This search looks for the strain along [110] under uniaxial stress that gives Si (diamond) a band gap of 0.47 eV, with a tolerance of 0.03 eV. All runs use HSE03 in VASP. Geometries were taken from a prior relaxation with PBEsol. The available settings are limited to 0, +1.5, +3 and +4.5 %.

At +1.5 %, the first result is 0.86 eV. With the result too high and only one run so far, a second is made at 0 %: 1.00 eV. By a straight line through the two latest values, the target lies at about +5.7 %. At +4.5 %, the nearest setting, the result is 0.47 eV. The value is close enough to the target, so no further run is needed. The search took three runs.